We determine at what pressure the lattice parameter c of GeTe (R3m) comes to 10.12 Å within a tolerance of 0.02 Å. The calculations are carried out with LDA in GPAW 26.7.0. Only the settings 0, 1.5, 3 and 4.5 GPa are admissible in the runs, which means that the search proceeds over these values alone.

Starting at 0 GPa, we obtain 10.34 Å. As the current result is too high and pressure usually shortens the lattice parameters, the search continues on the side this indicates, with 3 GPa. That run gives 10.08 Å. Because the runs at 0 GPa and 3 GPa fall on either side of the target, the next calculation is placed at 1.5 GPa, between them, and yields 10.19 Å. The target of 10.12 Å is bracketed by the results for 1.5 GPa and 3 GPa, two neighbouring settings, but both remain outside the tolerance. Of the two, 3 GPa comes closest with 10.08 Å. Linear interpolation suggests that the target would be met at about 2.5 GPa.

For reference, all runs are summarized below in the order in which they were made.

\begin{tabular}{lr}
\hline
pressure (GPa) & c (Å) \\
\hline
0 & 10.34 \\
3 & 10.08 \\
1.5 & 10.19 \\
\hline
\end{tabular}